Screening crystals that contain lead for a specified band gap

The question is which of 12 crystals that contain lead reaches a band gap of 1.842 eV to within 0.080 eV. Candidates are calculated one after another with PBEsol in ABINIT.

Earlier calculations give the following values of formation energy for the candidates.

```
candidate      structure  formation energy (eV/atom)
CaHfSnPbO6         F-43m                       -2.37
KCaNbPbO6          F-43m                       -2.07
SnPb7               P3m1                        0.30
Ge2SnPb            P-4m2                        0.16
Si4PbC5              I-4                        0.12
TiPbBi2O6             R3                       -1.72
Li2WPbO6            P4/m                       -1.64
Sc2Pd2Pb          P4/mbm                       -0.78
CaPbTe2             R-3m                       -0.99
SiGePbC              R3m                        0.28
BaTi2PbO6           Amm2                       -2.80
Mg2Pb       antifluorite                       -0.09
```

The choice is guided by earlier results for crystals that contain lead: in most of them, a higher formation energy is accompanied by a smaller band gap. SiGePbC is calculated first, giving a band gap of 0.000 eV. This is too low, so a crystal with a lower formation energy is taken next: Li2WPbO6, with -1.64 eV/atom. It gives 0.172 eV. Since the value lies below the target, BaTi2PbO6 is chosen for its lower formation energy of -2.80 eV/atom. Its result is 1.803 eV. The result matches the target of 1.842 eV, so this crystal is the one looked for, found after three runs.